Target for this series: a band gap of 5.531 eV for Sc2AlGaO6 (P-6m2), within 0.030 eV, by adjusting the pressure. Calculations are done with HSE06 in VASP. The structures used here are those obtained from a relaxation with LDA. Calculations could be carried out only at the following settings: 0, 4, 8, 12 and 16 GPa.

The series began at 0 GPa, with a result of 5.234 eV. Because the first run was made at the extreme setting and its result was too low, the search can proceed in one direction only. The run at 4 GPa followed and gave 5.379 eV. A linear estimate from the last two results places the target near 8.2 GPa. The run at 8 GPa, the closest setting available, gave 5.512 eV. The target is thus met within the tolerance, and the search concludes.